We have 13 crystals of space group R3m to choose from. We want one with an elastic constant C33 of 106.04 GPa, give or take 6.00 GPa. Each candidate is calculated in turn with PET-MAD-S 1.6+D3(BJ) in UPET. First, the volume per atom of every candidate. Earlier calculations give these values:

| candidate | volume per atom (Å³) |
|---|---|
| Zn2CdHgS4 | 22.158 |
| Zn5Te3Se2 | 25.673 |
| ZnPbTeSe | 31.846 |
| BaSrCa2N2Cl2 | 21.618 |
| Cd4HgTe3Se2 | 32.143 |
| AlGaSbP | 24.109 |
| TiSi4C5 | 10.760 |
| Al2CS | 15.125 |
| MoAsBr | 20.529 |
| MgZn6Se7 | 22.805 |
| Cd3Hg2Te5 | 34.651 |
| AlGa3TlSb5 | 30.145 |
| In5As2P3 | 26.385 |

Earlier results give us a rule of thumb for crystals of space group R3m. When the volume per atom is larger, the elastic constant C33 is mostly lower. This guides which candidate we try.

First candidate: MgZn6Se7. Its elastic constant C33 is 113.61 GPa. Too high. The next candidate should have a larger volume per atom. We choose Zn5Te3Se2, whose volume per atom is 25.673 Å³, and get 104.32 GPa. It meets the target within the tolerance. We have found our crystal.